At which biaxial strain in the (001) plane does the band gap of Mg2ZnCdTe4 (Cm) reach 1.204 eV, within 0.010 eV? Calculations with WC in GPAW 26.7.0 with local orbitals answer this. All calculations start from crystal structures that r2SCAN has already relaxed. Only the settings -1.5, 0, +1.5 and +3 % are available for calculation.

At -1.5 %, the calculation returns 1.307 eV. No setting lies past the first one, and that first run gives a value that is too high. The search therefore turns to the remaining side and tries 0 %, which produces 1.293 eV. Still short of the target, we push on to +1.5 %, which returns 1.204 eV. The value falls inside the tolerance around the target, which ends the search after three runs.

The following table collects each calculation from the text, in the sequence in which it ran.

| strain (%) | band gap (eV) |
|---|---|
| -1.5 | 1.307 |
| 0 | 1.293 |
| 1.5 | 1.204 |